**Adjusting biaxial strain in the (001) plane to reach a specified mean nearest-neighbour distance in Li2SiO3 (Cmc2_1)**

At which biaxial strain in the (001) plane does the mean nearest-neighbour distance of Li2SiO3 (Cmc2_1) reach 1.7231 Å, within 0.0020 Å? Calculations with PBEsol in VASP are used to find it. No settings other than -3.6, -2.4, -1.2 and 0 % can be run.

The search begins at 0 %, which gives 1.7264 Å.

The search moves to -1.2 %, because the value is too high and stretching a crystal usually moves its atoms apart. At -1.2 % the result is 1.7185 Å. Result: no setting within tolerance. Best available is 0 % at 1.7264 Å. The target of 1.7231 Å falls between -1.2 % and 0 %, and a linear fit between them gives about -0.5 %.